Which biaxial strain in the (100) plane gives ScAlGa2O6 (P1) the wanted band gap

We searched for the biaxial strain in the (100) plane that gave ScAlGa2O6 (P1) a band gap of 3.736 eV, within 0.006 eV. The calculations used r2SCAN in the unnamed code. Runs were possible only at 0, +0.5, +1 and +1.5 %.

At 0 %, the first run gave 3.820 eV. The first run had used the setting at one end of the range. Its result was too high. Only settings on one side were left. The next was +0.5 %. It gave 3.779 eV.

A straight line through the last two runs reached the target at about +1.02 %. The nearest available setting was +1 %. It gave 3.737 eV. This lay within the tolerance of the target, so we stopped.